**Reaching a wanted band gap in SnO2 (I4_1/amd) by adjusting the biaxial strain in the (001) plane**

Our aim is to find the biaxial strain in the (001) plane at which SnO2 (I4_1/amd) has a band gap of 3.25 eV, within 0.02 eV. To this end we carry out a series of G0W0@PBE calculations in VASP. Before these calculations were made, the crystal structures had been relaxed with a different method, PBEsol. In answering this, we are restricted to the settings at which a run can be made, namely -1.2, 0, +1.2 and +2.4 %.

The search opens with a run at 0 %, which gives 3.12 eV.

We are below the target and need a second point to see which way to go. At +1.2 % the calculation gives 3.01 eV.

Fitting a straight line to the last two points, we expect the target at about -1.4 %, so the next run is at -1.2 %, the nearest available setting. It yields 3.24 eV.

That falls within the tolerance, so no further runs are needed, and the search is complete after three runs.